A crystal is sought among 8 crystals of space group Pmm2 whose Fermi velocity lies within 0.100 ×10⁵ m/s of 1.905 ×10⁵ m/s. The candidates are calculated in turn with PBE, run in CP2K. The crystal structures were relaxed beforehand with PBEsol. The mean atomic mass of each candidate is already known and listed below.

```
candidate  mean atomic mass (u)
AgIrW2                   166.94
KTiSeO                    45.48
MgNbPBr                   57.02
VWC2                      64.70
CoNiSiGe                  54.59
Y2ScNb                    78.92
TiTaSi2                   71.25
Cu2AgAu                  107.98
```

Among crystals of space group Pmm2, earlier results show a common trend: the higher the mean atomic mass, the higher the Fermi velocity, in most cases. This trend directs the search.

First, Cu2AgAu is calculated, with a Fermi velocity of 9.109 ×10⁵ m/s. This is too high, so a crystal with a lower mean atomic mass is taken next: KTiSeO, with 45.48 u. It gives 1.882 ×10⁵ m/s. Its result lies within the tolerance, so this is the crystal that was looked for.